Selection among crystals of space group C2 by density

The task is to find, among 15 crystals of space group C2, one with a density of 10.098 g/cm³ ± 0.300 g/cm³. The candidates are calculated one after another with PBEsol in VASP.

The mean atomic mass of each candidate is already known and listed below.

| candidate | mean atomic mass (u) |
|---|---|
| B5As2P3 | 29.7 |
| CaAgAuSiS4 | 62.7 |
| V2ZnO6 | 29.3 |
| Zn2Si2AsP3 | 44.3 |
| Al3Mo3Si2Ge | 55.3 |
| Ga3In5Te8 | 112.8 |
| Ta2FeCuO7 | 53.9 |
| CsRbRe2N4F4 | 60.2 |
| MgGe3O7 | 32.2 |
| W2MoSi3Ge3 | 85.1 |
| Zr3Hf3O2 | 105.1 |
| Ti2SiO6 | 24.4 |
| Fe2Cu2Te3S | 81.7 |
| Cu2Ag4AsPSe8 | 81.0 |
| Si2CO6 | 18.2 |

Earlier results for crystals of space group C2 show that those with a higher mean atomic mass mostly have a higher density. This guides the choice of candidates.

1. The search begins with Al3Mo3Si2Ge, and the result is 6.414 g/cm³.
2. The value is too low. Moving to a higher mean atomic mass, we calculate Zr3Hf3O2, whose mean atomic mass is 105.1 u, and obtain 10.248 g/cm³.

This matches the target of 10.098 g/cm³ within the tolerance. The crystal sought has been found.